We searched 13 crystals with the Heusler structure for one with a minimum optical phonon frequency of 56.44 cm⁻¹, to within 5.00 cm⁻¹. Candidates were calculated one after the other with PET-OMat-S in UPET.

For all candidates, the mean atomic mass is already known. The values are given in the following table.

```
candidate  mean atomic mass (u)
VAlFe2                     47.4
Al2CoAu                    77.5
Zr2HfGa                   107.7
MnPd2Ge                    85.1
Zr2MnAl                    66.1
AlRu2W                    103.2
MnAlAu2                   119.0
ScInPt2                   137.5
ZrAlCu2                    61.3
NbCo2Ir                   100.7
Al2CoRu                    53.5
ZnNi2Ge                    63.8
TiNi2Cu                    57.2
```

In earlier results for crystals with the Heusler structure, the mean atomic mass and the minimum optical phonon frequency mostly move in opposite directions, so that a higher mean atomic mass goes with a lower minimum optical phonon frequency. We use this to pick candidates.

The first candidate is Al2CoRu, whose minimum optical phonon frequency comes out as 209.29 cm⁻¹. Too high a value calls for a higher mean atomic mass. The next candidate is MnAlAu2, at 119.0 u, and it gives 80.54 cm⁻¹. Fitting a straight line to the last two results gives a mean atomic mass of about 131.3 u for the target. The next candidate is ScInPt2 (137.5 u), the nearest one remaining, which gives 53.08 cm⁻¹. This crystal therefore meets the requirement, and no further candidates need to be calculated.